The question here is which of 12 crystals that contain lithium has a volume per atom of 13.730 Å³, within 0.200 Å³. The volume per atom is calculated with rigid-ion Morse in LAMMPS 22 Jul 2025, one candidate at a time.

For each candidate, the mean atomic mass is known in advance, as listed here.

| candidate | structure | mean atomic mass (u) |
|---|---|---|
| Li2ZnSiGeO6 | P2 | 25 |
| Li2TiCoO4 | P1 | 23 |
| Li6ZnO4 | P4_2/nmc | 16 |
| Li4MgZnSiGeO8 | Pm | 22 |
| CaLi2GeO4 | I-42m | 24 |
| Li2ZrSiO5 | P4/nmm | 24 |
| LiAlSiGeO6 | C2 | 23 |
| Li4CrFe3O8 | P2/m | 23 |
| Li2Sn2O5 | Ccc2 | 37 |
| Li2O | antifluorite | 10 |
| Li2SiO3 | Cmc2_1 | 15 |
| Li2O | Pnma | 10 |

In earlier results for crystals that contain lithium, the mean atomic mass and the volume per atom mostly rise together, those with a higher mean atomic mass having a larger volume per atom. We follow this trend in choosing. For Li2O (Pnma), the first candidate, the result is 7.768 Å³. Since the result is too low, we move to Li2ZnSiGeO6, whose mean atomic mass of 25 u is higher. Its result is 13.703 Å³. That settles the search: this crystal is the one that was looked for.